## Finding the thickness of a film with (010) faces that gives FeNiPd (Imm2) a desired net spin moment per atom

For FeNiPd (Imm2), we searched for the thickness of a film with (010) faces that brings the net spin moment per atom to 1.40 μB, allowing a deviation of 0.01 μB, using BLYP as implemented in SIESTA 5.4.2. The crystal structures had been relaxed with PBEsol before these calculations. Runs are available at 3.5, 5.3, 7 and 8.8 Å and at no other settings.

A first run at 5.3 Å returns 1.36 μB. This is too low, and a single run does not tell us which way to go, so we made a second run at 3.5 Å. It gives 1.40 μB. The result falls within the tolerance, so this setting is the one we keep.